**Value of strain along [0001] under uniaxial stress giving a required density for KZnAs (P6_3/mmc)**

At which strain along [0001] under uniaxial stress does the density of KZnAs (P6_3/mmc) reach 3.756 g/cm³, within 0.005 g/cm³? Calculations with PBEsol in Quantum ESPRESSO answer this. Runs are possible only at the following settings: 0, +1.2, +2.4 and +3.6 %.

First run at 0 %: 3.864 g/cm³. So far the result is too high, and because stretching a crystal usually lowers its density, the search moves to +1.2 %: 3.834 g/cm³. By a straight line through the last two runs, the target lies near +4.3 %. At +3.6 %, the nearest available setting, the result is 3.754 g/cm³. The result is within the tolerance, and the search stops.